This memo describes a search for the pressure at which LaRu3Pb2 (P6/mmm) has a lattice parameter a of 5.796 Å, within 0.005 Å. Each run is a calculation with SevenNet-l3i5 in SevenNet. Only the settings 0, 1.5, 3 and 6 GPa can be used for the calculations.

The first run, at 1.5 GPa, gives 5.810 Å.

So far the result is too high. It is known that pressure usually shortens the lattice parameters, and this points to 3 GPa as the next setting. That run gives 5.786 Å. The search ends without a setting inside the tolerance. Settings 1.5 GPa and 3 GPa are neighbours, and their results bracket 5.796 Å without either falling within range. Of the two, 3 GPa comes closest with 5.786 Å. Interpolating linearly between them puts the target at about 2.4 GPa.